Among 12 crystals of space group Cm, one with a maximum zone-centre phonon frequency without LO shift of 419.1 cm⁻¹ within 20.0 cm⁻¹ is the goal. We compute the maximum zone-centre phonon frequency without LO shift candidate by candidate with PET-OMat-S in UPET. Earlier calculations supply the mean nearest-neighbour distance for all candidates, and the table below lists them.

| candidate | mean nearest-neighbour distance (Å) |
|---|---|
| AlGa3Au2P6 | 2.371 |
| MgFeSe2 | 2.501 |
| GaInAsN | 2.189 |
| SiGe2Pb | 2.512 |
| Sc3AlGa2N6 | 1.989 |
| AlGa5Sb4As2 | 2.576 |
| In3TlBi2Sb2 | 2.906 |
| Si6Sn5C | 2.354 |
| Ta3AlCo6Ir2 | 2.439 |
| NiCuRu2 | 2.527 |
| Ge2Sb2Te4Se | 2.795 |
| Si9Ge | 2.370 |

Earlier results indicate that, within crystals of space group Cm, the maximum zone-centre phonon frequency without LO shift is mostly lower where the mean nearest-neighbour distance is larger. This trend guides the selection.

1. A calculation for Si6Sn5C, the first candidate, yields 774.9 cm⁻¹.
2. Since the value is too high, the search moves to Ge2Sb2Te4Se, whose mean nearest-neighbour distance is larger at 2.795 Å. Its result is 162.3 cm⁻¹.
3. A linear estimate calls for a mean nearest-neighbour distance of about 2.610 Å. The nearest candidate still untried is AlGa5Sb4As2, at 2.576 Å, and its result is 331.9 cm⁻¹.
4. The last two results, joined by a straight line, reach the target at a mean nearest-neighbour distance of about 2.463 Å. Next comes Ta3AlCo6Ir2, the closest left at 2.439 Å, which gives 359.5 cm⁻¹.
5. The result falls short of the target. We turn to a crystal with a smaller mean nearest-neighbour distance, Si9Ge with 2.370 Å, and obtain 499.4 cm⁻¹.
6. From the last two results, a linear estimate places the target at a mean nearest-neighbour distance of about 2.410 Å. We choose AlGa3Au2P6, whose mean nearest-neighbour distance of 2.371 Å is nearest, and obtain 431.7 cm⁻¹.

This crystal is the one the search looks for, so the search ends.